The target is a Fermi velocity of 2.330 ×10⁵ m/s for Ti (P6/mmm), within 0.010 ×10⁵ m/s, and the setting to find is the strain along [0001] under uniaxial stress. The runs used r2SCAN in the unnamed code. The setup allows runs at -1.5, -0.75, 0, +0.75 and +1.5 % and at no other settings.

At 0 %, the first run gives 2.239 ×10⁵ m/s.

This is below the target, and the direction is not yet known. A second run at −1.5 % gives 2.133 ×10⁵ m/s.

The last two runs give a linear estimate of about +1.29 %. The next run is at +1.5 %, the nearest setting, and gives 2.330 ×10⁵ m/s.

That is within the tolerance of the target, so the search ends here.